Goal: a band gap of 1.688 eV, within 0.070 eV, among 9 crystals that contain carbon. Candidates are run singly with SCAN in GPAW. Geometries come from an earlier relaxation with PBEsol. Candidates and their mean atomic mass, known beforehand:

| candidate | mean atomic mass (u) |
|---|---|
| SnC (wurtzite) | 65.36 |
| Ge7C (P3m1) | 65.05 |
| Fe2TeC (Pmc2_1) | 62.83 |
| TiSiC2 (P-4m2) | 24.99 |
| CaCO3 (R-3c) | 20.02 |
| TaInC2 (P6_3mc) | 79.95 |
| NbInC2 (P6_3mc) | 57.94 |
| Lu3PbC (Pm-3m) | 148.82 |
| Rb2PdC2 (P-3m1) | 60.28 |

In earlier results for crystals that contain carbon, the mean atomic mass and the band gap mostly move in opposite directions. A candidate with a higher mean atomic mass is therefore expected to have a smaller band gap.

1. First run: TaInC2, giving 0.751 eV.
2. The value is too low. Rb2PdC2, whose mean atomic mass is lower at 60.28 u, gives 1.648 eV.

With this result inside the tolerance, this crystal is the answer. The search ends.